Using PBE+D3(BJ) in VASP, we go through 14 crystals of space group R3m one by one, looking for an effective electron mass of 0.344 mₑ within 0.020 mₑ. From earlier calculations, the minimum direct gap is already known for every candidate:

```
candidate	minimum direct gap (eV)
AlBiTeSe2	0.7
YAgTeSe	1.7
AlInPCl	1.4
CdSnS2	0.7
Y2TeSeO	1.0
BiSb3Te3S3	0.4
ZnIn2S4	0.3
Al4TeSeS2	1.2
Mg2PbI6	2.8
YBiSe2S	1.2
La4Te3S3	1.0
GePbAsP	0.4
Ga4TeSeS2	0.4
LiInNCl	1.1
```

To pick the next candidate, it helps that in earlier results for crystals of space group R3m, those with a larger minimum direct gap mostly had a larger effective electron mass.

The search begins with LiInNCl. Its effective electron mass is 0.175 mₑ. That is too low, so a crystal with a larger minimum direct gap is next: YAgTeSe, whose minimum direct gap is 1.7 eV. It gives 0.733 mₑ. The linear estimate from the last two results is a minimum direct gap of about 1.3 eV. We take AlInPCl, at 1.4 eV the nearest one left, and get 0.363 mₑ. This crystal meets the requirement, which finishes the search after three runs.